I searched for the share of Si replaced by Ga that gave SiGe (zinc blende) a lattice parameter a of 5.604 Å within 0.001 Å, calculating each setting with PBEsol in CP2K 2026.2. I was limited to runs at 0, 3.7, 6.25 and 12.5 %, so no intermediate settings were tried.

I started at 12.5 %, which gave 5.613 Å. The result from the first run, made at an end setting, was too high. Because no setting existed past that end, the search could only continue in one direction, and 6.25 % gave 5.605 Å. That matched the target of 5.604 Å within the tolerance, so I stopped.